# Target elastic constant C12 within crystals of space group P3m1 that contain silicon: candidate search

Among 9 crystals of space group P3m1 that contain silicon, one with an elastic constant C12 of 154 GPa within 4 GPa is searched for. Each candidate is calculated in turn with MACE-MPA-0 using MACE.

The table below lists the formation energy of every candidate, as obtained in earlier calculations.

| candidate | formation energy (eV/atom) |
|---|---|
| NbSi4C5 | -0.143 |
| Ni2Pt2MoSi4 | -0.230 |
| Si12Sn3C | 0.165 |
| Si4GeC5 | -0.132 |
| Si11C | 0.153 |
| Co2NiSi2 | -0.392 |
| PdIrRuSi6 | -0.341 |
| SiSn3Pb2 | 0.202 |
| Si5Ge5Sn2 | 0.080 |

In choosing among the candidates, use is made of the observation that, for crystals of space group P3m1 that contain silicon, a higher formation energy mostly goes with a lower elastic constant C12.

The first candidate is Si5Ge5Sn2, with an elastic constant C12 of 47 GPa.

The result is too low. PdIrRuSi6, whose formation energy is lower at -0.341 eV/atom, follows and gives 156 GPa.

The crystal sought is thus identified after two runs.